# Screen of crystals that contain zinc by band gap

The target is a band gap of 1.56 eV, with a tolerance of 0.10 eV, among 11 crystals that contain zinc. Each candidate is calculated in turn with AM05 in Quantum ESPRESSO 7.5. The geometries come from an earlier relaxation with PBE.

Already available for all candidates is the mean atomic mass, given in this table.

```
candidate	structure	mean atomic mass (u)
Ca2ZnCdO4	P4/mmm	40
MgZnCdO3	Imm2	42
Mg2ZnPbTe4	R3m	104
Zn4CdS5	I-4m2	53
Mg3ZnSe4	Cm	57
V2Zn2O7	C2/m	31
Ti4ZnCd	Cmmm	62
Mg3ZnO4	P4/mmm	25
Zn4TeSe2S	Pm	72
Mg3ZnO4	Cm	25
MgZnHg2Te2Se2	Pmm2	113
```

Guided by earlier results for crystals that contain zinc, the search assumes that a higher mean atomic mass mostly means a smaller band gap.

Starting with Mg3ZnO4 (Cm), the calculation gives 2.49 eV. With the result too high, Zn4CdS5 follows, having a higher mean atomic mass of 53 u. It gives 1.60 eV. With this result, the search has found its crystal.